For FeW (Cmmm), we vary the pressure and calculate the lattice parameter c with EAM in LAMMPS 22 Jul 2025 until it meets 4.05 Å, within 0.01 Å. The search is limited to the settings 0, 5, 10 and 15 GPa.

We start at 0 GPa and obtain 4.13 Å.

The value so far is too high. Since pressure usually shortens the lattice parameters, the search moves to 5 GPa, which gives 4.09 Å.

A straight line through the last two runs reaches the target at about 10.0 GPa. The nearest available setting is 10 GPa, which gives 4.06 Å.

The result matches the target of 4.05 Å within the tolerance, and the search stops after three runs.

For reference, the following table lists the runs described above in chronological order.

```
pressure (GPa),c (Å)
0,4.13
5,4.09
10,4.06
```